The task is to find, among 13 crystals of space group R-3c, a crystal with a mean nearest-neighbour distance of 1.50 Å, within 0.05 Å. Candidates are calculated one at a time with PET-MAD-S 1.6 in UPET. For every candidate, the mean atomic mass is known in advance, as listed here.

```
candidate,mean atomic mass (u)
YAlSe3,70.56
BaCO3,39.47
Al2Se3,58.18
LaAlO3,42.78
NaNO3,17.00
In2C3N6,31.79
La2O3,65.16
TiHgO3,59.29
InBO3,34.73
AlH3,7.50
Cs6Br4O,103.01
LaScO3,46.37
In2Se3,93.31
```

In earlier results for crystals of space group R-3c, the mean nearest-neighbour distance is mostly larger when the mean atomic mass is higher. This relation is used to select the next candidate.

The first candidate is TiHgO3, with a calculated mean nearest-neighbour distance of 2.03 Å. Too high. Moving to a lower mean atomic mass, the next candidate is In2C3N6 (31.79 u), with a result of 1.40 Å. From a straight line through the last two results, the target corresponds to a mean atomic mass of about 36.16 u. The nearest candidate left is InBO3, with 34.73 u. It gives 1.54 Å. This crystal therefore meets the criterion, and the search stops after three runs.